**Locating a crystal with a chosen minimum direct gap among crystals of three elements**

The question is which of 12 crystals of three elements has a minimum direct gap of 3.4 eV, within 0.2 eV. We calculate the minimum direct gap for one candidate at a time, with mBJ in VASP 6.6.1. Structural relaxation was done beforehand, with HSE06.

The following table gives the known mean atomic mass of the candidates.

| candidate | structure | mean atomic mass (u) |
|---|---|---|
| LaCuO2 | R-3m | 58.61 |
| Li2MoO4 | spinel | 24.83 |
| CaSi2O5 | C2/c | 22.03 |
| CdPb4Te5 | C2/m | 157.92 |
| SrZrO3 | I4/mcm | 45.37 |
| GeCO4 | I-4 | 24.77 |
| NbTlO4 | P2/c | 60.21 |
| SrWO4 | I4_1/a | 55.91 |
| MgCN2 | R-3m | 16.08 |
| BiFeO3 | R3c | 62.56 |
| CaGe2O5 | C2/c | 33.17 |
| GePb3O4 | I4mm | 94.78 |

For crystals of three elements, earlier results indicate that the minimum direct gap is mostly smaller when the mean atomic mass is higher. The next candidate is chosen with this in mind.

The first calculation, for CaSi2O5, gives 7.1 eV. The value exceeds the target. A candidate with a higher mean atomic mass is GePb3O4 (94.78 u), and its result is 2.4 eV. From a linear estimate through the two most recent results, the target should lie at a mean atomic mass of about 79.30 u. The next candidate is BiFeO3, with 62.56 u, and it gives 2.4 eV. Too low. The next candidate should have a lower mean atomic mass, so we take SrZrO3, whose mean atomic mass is 45.37 u. Result: 4.7 eV. A straight line through the two latest points gives a mean atomic mass of about 55.09 u. The nearest candidate left is SrWO4 (55.91 u), which gives 5.5 eV. The result for SrWO4 moved away from the target, against the rule of thumb. So the mean atomic mass is not all that counts. We continue the search. Since we are above the target, we move to a higher mean atomic mass. NbTlO4, at 60.21 u, gives 3.4 eV. This crystal is therefore the one we were looking for, and the search ends after six runs.